Target: a density of 4.65 g/cm³ (tolerance 0.01 g/cm³) for SiSn (Pmma), adjusted through the biaxial strain in the (001) plane. Method: PBEsol, VASP 6.6.1. Calculations are available only at -2.4, -1.6, -0.8 and 0 %.

The first run, at -0.8 %, gives 4.61 g/cm³. The value obtained so far is too low, and stretching a crystal usually lowers its density. The search therefore moved to -1.6 %, where the result is 4.66 g/cm³.

The deviation from the target of 4.65 g/cm³ is within the tolerance, and the search ends after two runs. Exactly 4.65 g/cm³ is expected at about -1.440 %, as interpolated between the runs.